The task: find, among 10 crystals of space group C2, one with a formation energy of -2.32 eV/atom, to within 0.07 eV/atom. Each candidate is calculated separately with SevenNet-0+D3(BJ) in SevenNet 0.13.0.

Each candidate's volume per atom has been calculated before. The values are listed below.

```
candidate,volume per atom (Å³)
In4Cu3AgS8,21.7
Rb2GePbO4,21.1
K2GePbO4,17.6
Cs2GePbO4,24.0
Si3CO8,11.6
Si2GeSnO8,14.8
Zn6Te5Se,27.2
Zn2Cd3Sn3O8,15.2
Ge3CO8,12.4
Ga3AsP2O12,13.3
```

For crystals of space group C2, a larger volume per atom mostly means a higher formation energy. We use this to choose the next candidate.

The first candidate is K2GePbO4. Its formation energy comes out at -1.68 eV/atom. The result is above the target. Next: a crystal with a smaller volume per atom, namely Ge3CO8 (12.4 Å³). Result: -1.50 eV/atom. Ge3CO8 breaks the rule of thumb. Its result moved away from the target. Clearly volume per atom is not the only factor. We go on. Since the result is too high, we choose a crystal with a smaller volume per atom. This is Si3CO8, at 11.6 Å³. Its result is -2.35 eV/atom. That matches the target. The search stops here.